The task is to find the pressure at which CuAg2Sn (Pmn2_1) has a lattice parameter b of 5.013 Å, to within 0.010 Å. The answer is sought through CHGNet 0.3.0 calculations in the chgnet package. Results can be obtained at 0, 4, 8 and 12 GPa and at no other setting.

A first run at 0 GPa gives 5.087 Å. Given that pressure usually shortens the lattice parameters, a value that is too high points towards 8 GPa. The run at that setting gives 4.985 Å. A straight line through the last two runs reaches the target at about 5.8 GPa. The nearest available setting, 4 GPa, gives 5.037 Å. Between the adjacent settings 4 GPa and 8 GPa the result passes through the target of 5.013 Å, but neither value is within the tolerance. The best available is 4 GPa, at 5.037 Å. By linear interpolation the target would be reached at about 5.8 GPa.